We now use VASP and PBE to find out at what biaxial strain in the (0001) plane the density of Si13Ge (R3m) comes to 2.537 g/cm³, allowing a tolerance of 0.008 g/cm³. Each calculation has to use one of the settings listed here: -2, -1, 0, +1 and +2 %.

Starting at 0 %, we obtain 2.515 g/cm³. With the value currently too low, we can use the fact that stretching a crystal usually lowers its density. This points us to -2 %, which gives 2.596 g/cm³.

If we draw a straight line through the last two results, it meets the target at roughly -0.5 %. We therefore run at -1 %, the closest available setting, and get 2.555 g/cm³. The search stops here without a setting that works. For -1 % and 0 %, which sit side by side among the available settings, the results lie either side of 2.537 g/cm³ but both fall outside the tolerance. The better of the two is -1 %, at 2.555 g/cm³. A straight line between them crosses the target at about -0.5 %.